Computational search for a given density in crystals of three elements

The density of 12 crystals of three elements is computed candidate by candidate at the PET-MAD-S 1.6 level in UPET 0.3.1 until a value of 3.5 g/cm³ within 0.3 g/cm³ is obtained.

The following table gives the mean atomic mass of each candidate, which is known in advance.

| candidate | mean atomic mass (u) |
|---|---|
| NaAlH4 (I4_1/a) | 9.00 |
| Ti3P2S3 (P-62m) | 37.72 |
| TiWC (Cmmm) | 81.24 |
| YH2Cl (P6/mmm) | 31.59 |
| AuSn2Bi (P-3m1) | 160.84 |
| ZnSnN2 (Pca2_1) | 53.03 |
| Ti6InSn (P-6m2) | 65.09 |
| InWO4 (Cmmm) | 60.44 |
| ZrSiC2 (Pmc2_1) | 35.83 |
| K2CO3 (P6_3/mmc) | 23.03 |
| CdSiAs2 (I-42d) | 72.58 |
| AlInS3 (R32) | 47.60 |

In previous results for crystals of three elements, the mean atomic mass and the density tend to rise together, so a higher mean atomic mass is taken to indicate a higher density when candidates are selected.

A value of 8.4 g/cm³ is obtained for InWO4, the first candidate.

The result lies above the target, and the next candidate is therefore NaAlH4, whose mean atomic mass is lower at 9.00 u. A value of 1.3 g/cm³ is obtained.

A straight line through the last two results places the target at a mean atomic mass of about 24.94 u. Of the remaining candidates, K2CO3 (23.03 u) lies closest and gives 2.3 g/cm³.

Taking a straight line through the preceding two results, a mean atomic mass near 39.87 u is predicted. Among the remaining crystals, Ti3P2S3 (37.72 u) is nearest and yields 3.7 g/cm³.

With this value, the target of 3.5 g/cm³ is reached, and this crystal was taken as the answer after four runs.